We run UPET with PET-OMAD-S on IrSi2 (fluorite) and change the strain along [001] under uniaxial stress until the volume per atom lands on 15.239 Å³, within 0.004 Å³. The settings we can actually compute are -2.4, -1.2, 0, +1.2 and +2.4 %, and that is the full list.

At 0 %, our first calculation gives 15.208 Å³. Right now we are too low. Here the physics helps: stretching a crystal usually gives it more volume. That points us to +2.4 %, which gives 15.261 Å³. We take a linear estimate through the last two runs: about +1.4 %. The nearest available setting, +1.2 %, gives 15.241 Å³. This one lands close enough to 15.239 Å³, inside the tolerance, and the search ends.